For Re (hcp), the biaxial strain in the (0001) plane is sought at which a density of 20.605 g/cm³ is obtained, with a tolerance of 0.070 g/cm³. All runs were carried out with PBEsol in Quantum ESPRESSO. Runs are possible at -2.4, -1.2, 0, +1.2 and +2.4 % only, and no other settings were considered.

Starting at 0 %, the calculation yields 21.262 g/cm³. Because stretching a crystal usually lowers its density, and the current value is too high, the search was moved to +1.2 %. There, 20.942 g/cm³ was obtained. A linear estimate from the last two runs places the target at about +2.5 %. The calculation is therefore performed at +2.4 %, the closest available setting, and yields 20.619 g/cm³. This result meets the target within the tolerance. The search was accordingly concluded, three runs having been made in all.